## The volume per atom of CoGe2 (rutile) as a function of biaxial strain in the (001) plane

Using PBEsol in Quantum ESPRESSO, I searched for the biaxial strain in the (001) plane that brings the volume per atom of CoGe2 (rutile) to 16.57 Å³, within 0.02 Å³. The available settings are 0, +1, +2 and +3 %. No runs are possible between or beyond these values.

I began with a run at 0 % and got 16.27 Å³. The value so far is too low. Since stretching a crystal usually gives it more volume, I moved to +2 %, which gave 16.57 Å³. Since this lies within the tolerance, no further runs were needed. The search took two runs in total.